### Setting the volume per atom of Zn2PdPt (Pmmm) by varying the biaxial strain in the (001) plane

For Zn2PdPt (Pmmm), the biaxial strain in the (001) plane giving a volume per atom of 14.217 Å³ (within 0.030 Å³) is determined by a series of WC runs in SIESTA. No settings other than -2, -1, 0, +1 and +2 % were considered in the runs.

Starting at 0 %, a value of 13.870 Å³ is obtained. It is known that stretching a crystal usually gives it more volume. As the current value is too low, +2 % is run next and gives 14.200 Å³. This is within the tolerance, and the search is ended.